Locating the biaxial strain in the (0001) plane at which SiGe (P-3m1) attains a given density

Calculations with PBEsol in GPAW 26.7.0 are used to locate the biaxial strain in the (0001) plane at which the density of SiGe (P-3m1) reaches 3.756 g/cm³ to within 0.020 g/cm³. Runs are limited to -2.4, -1.2, 0, +1.2 and +2.4 %, and no intermediate settings are available.

We begin at −2.4 %, which gives 4.058 g/cm³. Physically, stretching a crystal usually lowers its density. As the value so far is too high, the next run was made with −1.2 %, which yields 3.979 g/cm³. A straight line through the last two runs reaches the target at about +2.2 %. The nearest available setting is +2.4 %, which gives 3.749 g/cm³. The deviation from the target is now within the tolerance. In all, three runs were made.

For reference, every run discussed so far is summarised below, in the order in which it was made.

```
strain (%),density (g/cm³)
-2.4,4.058
-1.2,3.979
2.4,3.749
```